For InFeAgPd (F-43m), the pressure is to be found at which the volume per atom equals 15.09 Å³ within 0.04 Å³. Runs are made with PBEsol in Quantum ESPRESSO. Runs are limited to the following settings: 0, 2, 4 and 8 GPa.

The search is begun at 0 GPa, where 15.89 Å³ is found. The current value being too high, the next setting is taken on the side indicated by the fact that pressure lowers the volume per atom. At 2 GPa, 15.67 Å³ is found. On a straight line through the last two results the target lies near 7.3 GPa. This is approximated by 8 GPa, which gives 15.10 Å³. The target of 15.09 Å³ is thus reached within the tolerance, and the search ends here.